Which of 12 crystals of three elements has a minimum direct gap of 4.7 eV, to within 0.1 eV? We calculate the minimum direct gap with HSE06@PBE in GPAW, one candidate at a time. The atomic positions and cell shapes come from an earlier relaxation with r2SCAN+rVV10.

We start from the mean atomic mass of the candidates, known in advance and given in the following table.

| candidate | mean atomic mass (u) |
|---|---|
| PbPTe3 (R-3) | 124.19 |
| Ge2TeSe (Pmc2_1) | 87.96 |
| CdPbSe2 (Cm) | 119.39 |
| GeSn3Se4 (Pm) | 93.08 |
| InB2N3 (Fmm2) | 29.74 |
| GeSnO2 (P4/nmm) | 55.83 |
| ZnPbSe2 (Cm) | 107.63 |
| HgPbS2 (P3m1) | 117.98 |
| AlBN2 (C2/m) | 16.45 |
| HgPbSe2 (Cm) | 141.43 |
| Al3B4N7 (Cm) | 15.87 |
| GeSnS3 (P2_1/c) | 57.50 |

A useful guide comes from earlier results for crystals of three elements. Those with a higher mean atomic mass mostly have a smaller minimum direct gap, so we pick candidates with this in mind.

The search opens with GeSnO2. Its minimum direct gap is 2.6 eV. Too low, then, and so the next candidate should have a lower mean atomic mass. We take Al3B4N7 (15.87 u) and find 4.7 eV. This crystal meets the requirement, which completes the search.